We search for the pressure at which the volume per atom of Rb (bcc) reaches 39.150 Å³ within 1.000 Å³, computing each run with PET-OMAD-S in UPET. The setup permits runs at 0, 2, 4, 6 and 8 GPa. No intermediate or further settings enter the calculation.

Starting at 0 GPa, we find 84.516 Å³. The current value is too high. Since pressure lowers the volume per atom, the search moves to 2 GPa, which gives 58.340 Å³. From a linear estimate through the last two points, the target lies at about 3.5 GPa. At the nearest setting, 4 GPa, we find 48.257 Å³. Drawing a straight line through the last two results, we expect the target at about 5.8 GPa. The run at 6 GPa, the nearest setting, yields 42.814 Å³. The last two runs define a line that meets the target at roughly 7.3 GPa. We take the nearest setting, 8 GPa, and get 39.222 Å³. The value falls within the tolerance. We stop the search.

The table below lists all runs described above, in the order in which we make them.

```
pressure (GPa)  volume per atom (Å³)
0                             84.516
2                             58.340
4                             48.257
6                             42.814
8                             39.222
```